**Finding a crystal with a given maximum zone-centre phonon frequency without LO shift among crystals that contain oxygen**

The target is a maximum zone-centre phonon frequency without LO shift of 1180 cm⁻¹, with a tolerance of 20 cm⁻¹. There are 14 crystals that contain oxygen to choose from. We calculate them one at a time, with PET-OMAD-S+D3(BJ) in UPET 0.3.1. We already know the mean nearest-neighbour distance for every candidate from earlier calculations. Here they are.

| candidate | mean nearest-neighbour distance (Å) |
|---|---|
| ZrO2 (I4_1/amd) | 2.054 |
| GaBiSO6 (P312) | 1.787 |
| WSnO5 (I4mm) | 1.854 |
| TaNb2VO10 (Cm) | 1.849 |
| AlInO3 (R3m) | 1.930 |
| KLaMgTeO6 (F-43m) | 2.129 |
| SiO2 (Fd-3m) | 1.607 |
| Li2BiPO6 (R3) | 1.821 |
| TaSbO5 (I4mm) | 1.896 |
| SnO2 (rutile) | 2.054 |
| SrLiHfBiO6 (F-43m) | 2.198 |
| SiO2 (P6_222) | 1.614 |
| BaCaTi2O6 (Fm-3m) | 2.104 |
| N2O (Pnma) | 1.152 |

We can use earlier results for crystals that contain oxygen. In these, a larger mean nearest-neighbour distance usually comes with a lower maximum zone-centre phonon frequency without LO shift. So the mean nearest-neighbour distance helps us choose.

The search starts at GaBiSO6. There the maximum zone-centre phonon frequency without LO shift is 742 cm⁻¹.

The target is higher than this. We move to a crystal with a smaller mean nearest-neighbour distance. That is SiO2 (Fd-3m), at 1.607 Å. The result is 1187 cm⁻¹.

This crystal fits. The search is over.